Locating the strain along a shortest lattice vector under uniaxial stress at which ZrHfSiGeTe8 (single layer) reaches a target effective electron mass

Calculations with optB88-vdW in CP2K determine the strain along a shortest lattice vector under uniaxial stress at which ZrHfSiGeTe8 (single layer) has an effective electron mass of 0.384 mₑ, to within 0.007 mₑ. The calculations use structures relaxed earlier with PBE. Runs are available only at -1, 0, +1 and +2 %.

At 0 % the result is 0.436 mₑ.

Since the value is too high and a single run gives no direction, the next run is at -1 %. Result: 0.490 mₑ.

A straight line through the last two runs reaches the target at about +1.0 %. The nearest available setting, +1 %, gives 0.386 mₑ.

The result lies within tolerance. Total: three runs.